## Searching crystals that contain ruthenium for a target density

Goal: among 10 crystals that contain ruthenium, one with a density of 7.415 g/cm³, within 0.200 g/cm³. Candidates run one by one with PET-OMat-S in UPET 0.3.1.

Known mean atomic mass of the candidates:

```
candidate,mean atomic mass (u)
CoNiRuGe6 (Imm2),73
Al4NiRu3 (Im-3m),59
LaFeRu2O6 (R3),49
CoNi2RuSi8 (R-3m),42
Ir2RuWO8 (P2/m),66
RuWO5 (I4mm),52
Na2CoRuO4 (C2/m),34
YRu3SiSn (P-6m2),90
Al4Ni3Ru (P4/mmm),48
CuRu3 (P-6m2),92
```

In earlier results for crystals that contain ruthenium, the density is mostly higher when the mean atomic mass is higher. This is used to pick candidates.

Run 1 is LaFeRu2O6, with density at 6.896 g/cm³. The result is too low, so RuWO5 follows, its mean atomic mass higher at 52 u. Result 4.943 g/cm³. The result for RuWO5 goes the wrong way. Mean atomic mass does not decide everything. Search goes on. To bring the value up, a crystal with a higher mean atomic mass is chosen: CoNiRuGe6, at 73 u. It gives 7.526 g/cm³. This crystal lies within tolerance of the target, and the search is complete.